rSCAN calculations in VASP locate the biaxial strain in the (0001) plane that gives LaFe3Si2 (P6/mmm) a volume per atom of 14.88 Å³, within 0.05 Å³. The available runs cover -2.4, -1.2, 0, +1.2 and +2.4 % and no settings in between.

The first run, at -1.2 %, gives 15.13 Å³. The current result is too high, and stretching a crystal usually gives it more volume. The search therefore tries -2.4 % next and obtains 14.86 Å³. This lies within the tolerance around the target of 14.88 Å³, so the search stops after two runs. Interpolation places exactly 14.88 Å³ at about -2.31 %.